**Crystals of space group P4/mmm that contain oxygen: looking for a suitable maximum zone-centre phonon frequency without LO shift**

To find a crystal with a maximum zone-centre phonon frequency without LO shift of 466.0 cm⁻¹ (within 10.0 cm⁻¹) among 10 crystals of space group P4/mmm that contain oxygen, I ran MACE-MPA-0 calculations in MACE 0.3.16, one candidate after another. From earlier calculations, the bulk modulus of each candidate is as follows:

```
candidate  bulk modulus (GPa)
K3Ta2NbO9               169.6
Ba2VSbO6                129.1
RbYHf2O6                166.1
Ba2ZrRuO6               158.3
CaTiAl2O6               187.3
CaZrSO2                  77.2
CsYHf2O6                165.5
Sr2AlBiO6               126.9
KYHf2O6                 166.8
MgZnO2                  165.2
```

Past results for crystals of space group P4/mmm that contain oxygen show the bulk modulus and maximum zone-centre phonon frequency without LO shift rising together for the most part, with a higher bulk modulus generally meaning a higher maximum zone-centre phonon frequency without LO shift. That shaped the order of the search.

1. I started with CsYHf2O6, which came out at 796.7 cm⁻¹.
2. Too high, so I moved to a crystal with a lower bulk modulus, namely CaZrSO2 (77.2 GPa), which gave 471.1 cm⁻¹.

This crystal fits the target, so no further candidates needed checking.